This section describes a search: at which share of S replaced by Se does the entropy at 298 K of SrS (rock salt) come to 36.48 J/(K·mol of atoms), within 0.30 J/(K·mol of atoms)? The calculations were done with PBEsol, using VASP. For this question the available settings are 0, 25, 50, 75 and 100 %. Intermediate values cannot be run.

The search begins at 100 %, with a result of 40.59 J/(K·mol of atoms). Because the first run already sat at the end of the range and came out too high, every remaining setting lies on one side of it. We therefore continued with 50 % and obtained 37.46 J/(K·mol of atoms). Drawing a straight line through the last two results, we expect the target at about 34 %. The nearest setting we can use is 25 %, and it gives 35.72 J/(K·mol of atoms). Neither 25 % nor 50 % gives a result within the tolerance, although the target of 36.48 J/(K·mol of atoms) lies between them and they are adjacent among the available settings. The closer of the two is 25 %, with 35.72 J/(K·mol of atoms). Drawing a straight line between their results gives an estimate of about 36 % for the target.